This report covers a search for the pressure that gives Ca2SiO4 (I4/mmm) a mean nearest-neighbour distance of 1.89 Å within 0.01 Å, based on PBEsol calculations in VASP. Calculations are restricted to the settings 0, 4, 8 and 16 GPa.

The first run, at 0 GPa, gives 1.94 Å.
The result so far is too high, and pressure usually brings the atoms closer together. On that basis the search continues with 4 GPa, which returns 1.92 Å.
Fitting a straight line to the last two results puts the target near 10.0 GPa. A run at 8 GPa, the nearest available setting, yields 1.91 Å.
By a linear estimate the target lies at about 16.0 GPa. The nearest setting, 16 GPa, is run next and gives 1.89 Å.
This is within tolerance of the target, and the search ends.

All runs from this section are given below in order of execution.

| pressure (GPa) | mean nearest-neighbour distance (Å) |
|---|---|
| 0 | 1.94 |
| 4 | 1.92 |
| 8 | 1.91 |
| 16 | 1.89 |